At which biaxial strain in the (100) plane does the density of Ga3AsN2 (I-4m2) reach 5.71 g/cm³, within 0.02 g/cm³? I answered this with PBE calculations in SIESTA 5.4.2. The only settings available for runs are -4.5, -3, -1.5 and 0 %.

The first run, at 0 %, gives 5.60 g/cm³. The result so far is too low. Since stretching a crystal usually lowers its density, I moved to −1.5 %, which gives 5.71 g/cm³. That is within the tolerance, so the search ends here.